**Finding a crystal with a target ionisation energy among films with (010) faces**

Goal: find, among 16 films with (010) faces, one with an ionisation energy of 5.603 eV (±0.200 eV). Each candidate is calculated in turn with r2SCAN in VASP 6.6.1. The mean nearest-neighbour distance of every candidate is already known from previous calculations:

```
candidate         crystal structure    film  mean nearest-neighbour distance (Å)
GeSnO4(010)                    Cmmm  13.3 Å                                1.927
LuScAlN3(010)                  Imm2   4.5 Å                                2.104
In3SbAsP(010)                  Imm2   8.9 Å                                2.621
ZnCdHgTe3(010)                 Imm2   6.7 Å                                2.714
Zn2BeTeS2(010)                 Imm2   5.9 Å                                2.275
Li2TiO3(010)                   C2/c   8.6 Å                                1.896
Mg3SnPb2Se6(010)               C2/m  18.5 Å                                2.744
LiBO2(010)                   P2_1/c   6.6 Å                                1.480
GaAlAs2(010)                     Cm   8.0 Å                                2.421
MgV2O6(010)                    C2/m   6.9 Å                                1.718
HfO2(010)                    Pca2_1  15.0 Å                                2.051
GaIn2Sb2As(010)                Imm2   6.6 Å                                2.672
ZnHg2Te3(010)                  Imm2  13.8 Å                                2.702
Sr3P4(010)                     Fdd2  12.9 Å                                2.582
ZrO2(010)                    P2_1/c  10.4 Å                                2.041
In3AsPN(010)                     Cm   4.0 Å                                2.232
```

Among films with (010) faces, those with a larger mean nearest-neighbour distance have mostly had a lower ionisation energy in earlier results. That guides which candidate to try. The first candidate is ZnCdHgTe3(010), with an ionisation energy of 5.269 eV. Too low. A smaller mean nearest-neighbour distance should help, so the next candidate is In3SbAsP(010), with a mean nearest-neighbour distance of 2.621 Å. It gives 4.905 eV. The result of In3SbAsP(010) moved away from the target, so the mean nearest-neighbour distance is only part of the picture. As the value fell short of the target, GaAlAs2(010), whose mean nearest-neighbour distance is smaller at 2.421 Å, was calculated next and gave 5.628 eV. So this one matches 5.603 eV, and the search ends here.